Which of 12 crystals of space group Pmmm has an effective electron mass of 0.38 mₑ, within 0.02 mₑ? The effective electron mass is calculated with PBEsol in Quantum ESPRESSO 7.5, one candidate at a time. From earlier calculations, the band gap is available for every candidate. These values are tabulated below.

```
candidate,band gap (eV)
BaSrZrTiO6,2.304
Si2SnPbO8,0.838
SrHfTiPbO6,2.279
YScAl2N4,0.650
BaMgZrHfO6,2.032
Sc2AlGaN4,0.487
Ti2SiSnO8,1.327
BaCaZrHfO6,3.397
ZrHf2SnO8,2.377
CsPbIBrCl,1.279
Si3GeO8,3.914
BaSrHfTiO6,2.392
```

Among crystals of space group Pmmm, earlier results indicate that a larger band gap mostly goes with a larger effective electron mass. The choice of candidates was guided by this.

Starting with BaSrZrTiO6, an effective electron mass of 0.59 mₑ is obtained. This is too high, so a crystal with a smaller band gap is taken next: CsPbIBrCl, with 1.279 eV. It gives 0.16 mₑ. Linear estimate: band gap about 1.803 eV. The closest remaining candidate is BaMgZrHfO6, at 2.032 eV. Result: 0.39 mₑ. With this result the search ends, since this crystal is the one being looked for.